## Thickness of a hydrogen-capped film with (111) faces needed for a given electron affinity of Ge (diamond)

This search looks for the thickness of a hydrogen-capped film with (111) faces at which Ge (diamond) has an electron affinity of 3.928 eV, within 0.008 eV. Each run uses PBEsol in GPAW 26.7.0. Runs are available only at 6.6, 9.8, 13.1 and 16.4 Å.

Run one is at 16.4 Å and gives 4.083 eV. The starting setting was the most extreme one available. Its value exceeded the target. Settings on the far side do not exist, so the search moved the other way. With 13.1 Å, the value is 4.059 eV. The step went the right way. It did not reach the target, so 9.8 Å is next. It gives 4.023 eV. The value moved toward the target but fell short. So the next run goes further, to 6.6 Å. It gives 3.926 eV. No further runs are needed. The tolerance is met.